# Search over thickness of a hydrogen-capped film with (100) faces for a set band gap of Si3Sn (Pmn2_1)

Target: a band gap of 2.0 eV for Si3Sn (Pmn2_1), within 0.1 eV. To get there, the thickness of a hydrogen-capped film with (100) faces is changed and each run is calculated in GPAW with HSE06@PBE. The crystal structures were relaxed beforehand with r2SCAN. We can set up runs at 4, 6, 8.1 and 10.1 Å and at no other setting.

At 8.1 Å the result is 1.7 eV. With the value below target, the next run goes to 6 Å to see the trend. It gives 2.0 eV. Close enough to 2.0 eV. Stopped after two runs.